The question was which of 10 crystals that contain europium has a volume per atom of 11.56 Å³, within 0.50 Å³. The volume per atom had to be calculated with PBEsol in VASP for one candidate at a time. The known values of mean atomic mass for the candidates are these:

```
candidate                  mean atomic mass (u)
EuPd2 (cubic Laves)                         122
CaEuTi2O6 (P4/mmm)                           38
KEuAu2As2 (P-3m1)                           122
EuTiO3 (cubic perovskite)                    50
EuInCdPd (F-43m)                            121
Eu2Sc2As2C (P-6m2)                           79
SrEu2IrO6 (Fm-3m)                            68
SrEu (Cmmm)                                 120
EuAl3Ru2 (P6/mmm)                            73
EuZnSn (Immm)                               112
```

To choose the next candidate, I relied on earlier results for crystals that contain europium: those with a higher mean atomic mass mostly show a larger volume per atom. I began with SrEu, whose volume per atom came out as 44.49 Å³. The result being too high, the next candidate was CaEuTi2O6, which has a lower mean atomic mass (38 u). It gave 11.52 Å³. That result identifies the crystal I was looking for, and no further candidates were examined.